**Picking out one of the crystals of three elements by its band gap**

We search 10 crystals of three elements for a band gap of 1.914 eV, within 0.100 eV, calculating one candidate at a time with r2SCAN in GPAW 26.7.0. PBE supplies the relaxed structures on which these calculations rest.

We already know the mean atomic mass of every candidate, as the table shows.

| candidate | mean atomic mass (u) |
|---|---|
| MgHfZn4 (F-43m) | 77.39 |
| Rb5H4Cl (I4/mmm) | 46.68 |
| GaAl3N4 (Cm) | 25.84 |
| Au3AsSe4 (I-42m) | 122.71 |
| TiSiC2 (P3m1) | 24.99 |
| LiGaSe2 (R3m) | 58.65 |
| ScBN2 (P3m1) | 20.95 |
| AlInS3 (R32) | 47.60 |
| TaCuS2 (P6_3mc) | 77.15 |
| GaInO3 (Pnma) | 46.51 |

The choice follows a trend seen in earlier results for crystals of three elements. Those with a higher mean atomic mass mostly have a smaller band gap. We start with MgHfZn4, whose band gap comes out at 0.000 eV. Too low. A lower mean atomic mass should help, so we try GaInO3 (46.51 u) and get 2.074 eV. A linear estimate from the last two results points to a mean atomic mass of about 48.89 u. We take AlInS3, at 47.60 u the closest remaining candidate, and obtain 1.883 eV. We find our crystal in AlInS3, with 1.883 eV, after three runs.